Calculations with MACE-MPA-0 in MACE determine at which biaxial strain in the (11-20) plane the strain normal to the plane of Ti3Co7Mo3 (R3m) reaches 1.4 % within 0.1 %. Calculations are available only at -1.5, -0.75, +0.75 and +1.5 %.

A first run at -0.75 % gives 0.7 %.

-1.5 % is chosen next because the value is too low and a crystal that is stretched in a plane usually gets thinner across it. It gives 1.4 %.

This lies within tolerance, so the search stops after two runs.